### Mean nearest-neighbour distance of Ba2SrZr2SnO9 (P3m1) as a function of biaxial strain in the (0001) plane

Goal: the biaxial strain in the (0001) plane where Ba2SrZr2SnO9 (P3m1)'s mean nearest-neighbour distance comes to 2.2474 Å, within 0.0020 Å. Calculations are done with PBE in VASP 6.6.1. The choice of setting is limited to -2, -1, 0, +1 and +2 %.

We begin at 0 % and get 2.2615 Å. The result is too high. Recall that stretching a crystal usually moves its atoms apart. We therefore try -2 % and get 2.2411 Å. From the last two runs, a straight line puts the target at about -1.4 %. The nearest setting is -1 %. There we get 2.2523 Å. Settings -2 % and -1 % are neighbours. The target 2.2474 Å lies between their results. Neither result is close enough. -1 % comes closest, with 2.2523 Å. On a straight line between the two, the target is reached at about -1.4 %.